Which of 13 crystals that contain zinc has a band gap of 1.56 eV, within 0.10 eV? The band gap is calculated with LDA in SIESTA, one candidate at a time. Structures were not relaxed with the method used here but earlier, with r2SCAN.

The following table gives the mean atomic mass, which is known in advance for all candidates:

```
candidate,structure,mean atomic mass (u)
ZnRh2O4,spinel,47.9
Mg3ZnS4,C2/m,33.3
ZnHgO2,I4_1/amd,74.5
ZrZn3,I4/mmm,71.8
ZnAl4CdO8,F-43m,29.6
MgZnCd3Te5,R3m,106.5
Mg4Zn3O7,R-3m,29.0
Mg7ZnO8,P2/m,22.7
ZnCu2GeS4,Ama2,49.2
Zn2CuO3,P3m1,40.4
ScZn4AlO7,P6_3/mmc,34.3
ZnIn2GeO6,P-6m2,46.4
Zn5PbSe6,P3m1,84.0
```

In earlier results for crystals that contain zinc, crystals with a higher mean atomic mass mostly show a smaller band gap. That is the rule used here to select candidates. As a first candidate, ZnCu2GeS4 gives 0.00 eV. Since the result is too low, we pick a crystal with a lower mean atomic mass, namely Mg7ZnO8 (22.7 u), and get 3.91 eV. From a linear estimate based on the last two results, the target lies near a mean atomic mass of 38.6 u. We take Zn2CuO3 (40.4 u) and get 0.00 eV. Next, a linear estimate from the last two results gives a mean atomic mass of about 33.3 u, so Mg3ZnS4 (33.3 u) is calculated. It gives 1.57 eV. That is within the tolerance, so this crystal is the answer, found after four runs.